We searched for the pressure that brings the lattice parameter c of CoSbS3 (P4mm) to 5.1841 Å within 0.0100 Å, using PET-MAD-S 1.6 in UPET. Runs are available only at 0, 2.5, 5 and 7.5 GPa.

At 0 GPa, the starting value is 5.3348 Å. So far the result is too high, and pressure usually shortens the lattice parameters. The search therefore moves to 5 GPa, with 5.1776 Å. The result is within tolerance, which ends the search after two runs.